# A target band gap among crystals of two elements

The task is to pick, from 10 crystals of two elements, one with a band gap of 0.72 eV, allowing 0.04 eV either way. The band gap of each candidate is calculated with LAK in VASP, one at a time. Keep in mind that a different method, r2SCAN+D3(BJ), was used to relax the crystal structures before these calculations were done. We do not need to calculate the mean atomic mass, because it is already known for all candidates, and the table lists it.

```
candidate          mean atomic mass (u)
H2O (I4_1/amd)                     6.00
Hf3Te2 (I4/mmm)                  158.13
ZrSe2 (fluorite)                  83.06
ZrSe2 (CdI2 type)                 83.06
TaS2 (R3m)                        81.69
MoS2 (P6_3/mmc)                   53.36
GaTe (P6_3/mmc)                   98.66
HfSe2 (CdI2 type)                112.14
MoS2 (R3m)                        53.36
SnS2 (P6_3/mmc)                   60.94
```

To choose among the candidates, we relied on a trend seen in earlier results for crystals of two elements: a higher mean atomic mass mostly goes with a smaller band gap.

1. We begin the search with MoS2 (R3m) and obtain a band gap of 1.05 eV.
2. That lies above the target, so we move to SnS2, which has a higher mean atomic mass of 60.94 u. The calculation gives 0.70 eV.

That matches the target of 0.72 eV, and so this crystal is the one sought. The search took two runs in total.